This section describes a search for the biaxial strain in the (10-10) plane at which the calculated density of MgZnO2 (R3m) equals 4.322 g/cm³ within 0.008 g/cm³. All runs used PET-MAD-S 1.6 as implemented in UPET. Runs are available at -2, -1, 0, +1 and +2 % and at no other settings.

We began at 0 %, which yields 4.276 g/cm³. The value obtained so far is too low. Since stretching a crystal usually lowers its density, the next run was made at -1 %, which gives 4.320 g/cm³. With the target of 4.322 g/cm³ now matched within the tolerance, the search ends after two runs.